# Selection of a crystal with a given elastic constant C33 from crystals of space group P-6m2 that contain nitrogen

Target: elastic constant C33 of 217.5 GPa, tolerance 20.0 GPa. Candidates: 11 crystals of space group P-6m2 that contain nitrogen. Method: PET-OMat-S. Program: UPET. Calculations are made one candidate at a time.

Earlier calculations give the following values of volume per atom for the candidates.

| candidate | volume per atom (Å³) |
|---|---|
| HfTa2N3 | 11.30 |
| VMoN2 | 9.42 |
| CrMoCN | 9.22 |
| YGaN2 | 14.79 |
| ScV2N2Cl | 12.59 |
| TiTa2CN2 | 10.80 |
| TiNbN2 | 10.49 |
| Cr2WN3 | 9.02 |
| TaNb4C2N3 | 11.34 |
| Sc2MnSiN4 | 11.60 |
| Cr4MoN5 | 8.53 |

The choice is guided by earlier results for crystals of space group P-6m2 that contain nitrogen: in these, the elastic constant C33 is mostly lower where the volume per atom is larger.

For VMoN2, the first crystal calculated, the elastic constant C33 comes out as 752.7 GPa.

Above target. Selecting a larger volume per atom: ScV2N2Cl, volume per atom 12.59 Å³, result 372.3 GPa.

To lower the result, YGaN2 is chosen, whose volume per atom is larger (14.79 Å³). Its value is 222.3 GPa.

This crystal meets the criterion, which concludes the search.